Finding the right biaxial strain in the (001) plane for the minimum optical phonon frequency of Si2GeC (P-4m2)

In this part we want to find the biaxial strain in the (001) plane at which the minimum optical phonon frequency of Si2GeC (P-4m2) reaches 145.8 cm⁻¹, within 0.5 cm⁻¹. To answer this we ran calculations with PBE in GPAW. Only the settings -2, -1, 0, +1 and +2 % were possible for the runs.

We started at +1 % and got 147.5 cm⁻¹.

The value is above the target, but from a single run we do not know in which direction to move. A second run at −1 % gives 142.9 cm⁻¹.

From a straight line through the last two runs we expect the target at about +0.3 %. The nearest setting is 0 %, giving 144.8 cm⁻¹.

So the search ends without a match. The results for the neighbouring settings 0 % and +1 % bracket 145.8 cm⁻¹, but both are outside the tolerance. We report 0 %, which is closest with 144.8 cm⁻¹. A straight-line estimate between the two gives about +0.4 %.